We look for a crystal with a maximum zone-centre phonon frequency without LO shift of 342.7 cm⁻¹, allowing 7.0 cm⁻¹, among 9 crystals of space group I422. One candidate at a time is calculated with PET-MAD-S 1.6 in UPET 0.3.1.

The table below lists the volume per atom of each candidate, taken from earlier calculations.

| candidate | volume per atom (Å³) |
|---|---|
| V2Se8I | 26.9 |
| Al4CuRh | 15.1 |
| In4CuAg | 21.0 |
| GaIn3Te4 | 32.2 |
| Nb2Se8I | 27.9 |
| Sb2Se8I | 29.1 |
| Al4CuIr | 15.1 |
| CsKH2F4 | 16.2 |
| ZnAl4Cu | 15.0 |

For crystals of space group I422, previous results suggest a simple guide: where the volume per atom is larger, the maximum zone-centre phonon frequency without LO shift is mostly lower. The candidates are picked with this in mind. The first candidate is Sb2Se8I, with a maximum zone-centre phonon frequency without LO shift of 195.3 cm⁻¹. Since the result lies below the target, we turn to a crystal with a smaller volume per atom. This is V2Se8I, at 26.9 Å³, and it gives 346.8 cm⁻¹. The search ends with this crystal, after two runs.